Target minimum direct gap of YPtSb (half-Heusler): scan over pressure

The aim was to find the pressure at which the minimum direct gap of YPtSb (half-Heusler) reached 0.60 eV, within 0.01 eV. This was answered with rSCAN calculations in VASP 6.6.1. Only the settings 0, 0.5, 1, 1.5 and 2 GPa were available for the runs.

The first run, at 0 GPa, gave 0.45 eV. After the first run at an extreme setting gave a value that was too low, the search was limited to settings on one side. The result for 0.5 GPa was 0.49 eV. From the last two runs, a linear estimate pointed to about 1.88 GPa. At 2 GPa, the nearest setting available, the result was 0.60 eV. That met the target of 0.60 eV within the tolerance, so the search stopped.

The following table lists the runs in the order they were made.

```
pressure (GPa)  minimum direct gap (eV)
0                                  0.45
0.5                                0.49
2                                  0.60
```